In this example we ask which of 8 sheets that contain tellurium has a minimum direct gap of 0.660 eV, within 0.020 eV. The minimum direct gap is calculated for one candidate at a time, using rev-vdW-DF2 in Quantum ESPRESSO. For each candidate, the mean nearest-neighbour distance is known from earlier calculations and is shown below.

```json
[
  {"candidate": "Sc2Te2Se", "form": "single layer", "mean nearest-neighbour distance (Å)": 2.83},
  {"candidate": "Ga5InTe6", "form": "2 layers", "mean nearest-neighbour distance (Å)": 2.60},
  {"candidate": "Bi3SbTe4S2", "form": "2 layers", "mean nearest-neighbour distance (Å)": 2.95},
  {"candidate": "GaTe", "form": "2 layers", "mean nearest-neighbour distance (Å)": 2.57},
  {"candidate": "GaBi2SbTe6", "form": "single layer", "mean nearest-neighbour distance (Å)": 2.93},
  {"candidate": "PbPTe3", "form": "2 layers", "mean nearest-neighbour distance (Å)": 2.61},
  {"candidate": "Ge2TeSe", "form": "2 layers", "mean nearest-neighbour distance (Å)": 2.68},
  {"candidate": "Bi3SbTe6", "form": "2 layers", "mean nearest-neighbour distance (Å)": 3.08}
]
```

To choose among the candidates, we can draw on earlier results for sheets that contain tellurium. In these, crystals with a larger mean nearest-neighbour distance mostly have a smaller minimum direct gap.

We begin with Ge2TeSe. Its minimum direct gap comes out as 0.820 eV. Since the value is too high, the next candidate should have a larger mean nearest-neighbour distance. We take GaBi2SbTe6 (2.93 Å) and find 0.670 eV. This crystal therefore meets the target of 0.660 eV, and the search is complete. It took two runs.